# A search for a wanted electron affinity among sheets that contain selenium

There are 13 sheets that contain selenium to choose from. The aim is an electron affinity of 5.05 eV, within 0.07 eV. Candidates are calculated one after the other with HSE06@PBE in GPAW 26.7.0. Before these calculations, the structures were relaxed with another method. That method was PBE+D3(BJ).

The following table lists the band gap of the candidates. Each value is taken from earlier calculations.

```
candidate                            form  band gap (eV)
Hf4Se5S3                         2 layers            1.4
ZrSeS               turned 180°, S over S            1.4
PtSe2       parallel, Se over a deeper Se            0.5
ZrHf2Se6                         3 layers            1.1
HfSn3Se8                         3 layers            0.8
Hf4Se3S5                         3 layers            1.6
BiSbSe2I2                    single layer            2.1
Ga3InSe2S2                   single layer            2.8
HfSn2Se6                         2 layers            0.9
HgSnSe2                      single layer            2.0
NbSeSBr2                     single layer            2.3
GaIn2Se2S                        2 layers            1.7
HfSe2                        single layer            1.3
```

For sheets that contain selenium, earlier results link band gap and electron affinity. When the band gap is larger, the electron affinity is mostly smaller. This guides the search.

The first crystal tried is Ga3InSe2S2. The result is 3.63 eV. This result is too low. A crystal with a smaller band gap is tried next. That is Hf4Se5S3, with a band gap of 1.4 eV. It gives 4.72 eV. A linear estimate from the last two results points to a band gap of about 1.0 eV. The closest remaining candidate is HfSn2Se6, with 0.9 eV. Its result is 5.36 eV. A straight line through the last two results puts the target at a band gap of about 1.1 eV. Among the remaining candidates, ZrHf2Se6 comes nearest, at 1.1 eV. It gives 4.78 eV. The guiding rule and the results so far point to a band gap between 0.9 eV and 1.1 eV. Among the untried candidates, none falls in this interval. The search therefore ends here. Of all the results, ZrHf2Se6's value of 4.78 eV came closest.